# Finding the biaxial strain in the (001) plane that gives BaSrTi2O6 (Cm) a target density

The density of BaSrTi2O6 (Cm) should come to 5.457 g/cm³, within 0.010 g/cm³. Runs with MACE-MPA-0+D3(BJ) in MACE search for the biaxial strain in the (001) plane that gives it. The only available settings are -2, -1, 0, +1 and +2 %.

First run at 0 %: 5.510 g/cm³. Stretching a crystal usually lowers its density. With the current value too high, the next setting is +1 %, which yields 5.454 g/cm³. That is close enough to the target of 5.457 g/cm³, and the search stops after two runs.